This section searches 11 crystals that contain cadmium for an effective electron mass of 0.149 mₑ, with a tolerance of 0.010 mₑ. The effective electron mass is calculated for each candidate in turn, with PBEsol in VASP 6.6.1. The following values of band gap come from earlier calculations on the candidates.

| candidate | band gap (eV) |
|---|---|
| Mg3Zn3Cd2Te8 (Cmm2) | 1.395 |
| Zn6Cd2SeS7 (Cm) | 1.408 |
| Mg3Cd4Te6Se (Cm) | 1.203 |
| TiZnCdSnO6 (R3) | 2.315 |
| Al4CdO7 (C2/c) | 3.203 |
| Mg2ZnCdTe4 (Cm) | 1.379 |
| Mg6ZnCdO8 (Cm) | 2.067 |
| MgCdCu4Si2Se8 (Pm) | 0.592 |
| Mg2CdN2 (P-3m1) | 0.451 |
| Mg3CdH6F2 (Amm2) | 2.584 |
| MgCdSeS (Cm) | 1.498 |

Among crystals that contain cadmium, a larger band gap has mostly gone with a larger effective electron mass in earlier results, and the search uses this as a guide.

First, Mg6ZnCdO8 is calculated. Its effective electron mass is 0.295 mₑ.

Too high, so Mg3Cd4Te6Se is tried next, with a smaller band gap of 1.203 eV. Its result is 0.116 mₑ.

A linear estimate places the target at a band gap of about 1.362 eV. The nearest candidate still available is Mg2ZnCdTe4, with 1.379 eV, and its result is 0.130 mₑ.

A straight line through the last two results puts the target at a band gap of about 1.618 eV. Among the crystals left, MgCdSeS comes nearest, at 1.498 eV, and gives 0.153 mₑ.

Since the value is within the tolerance, this crystal is the answer, and no further crystals need to be checked.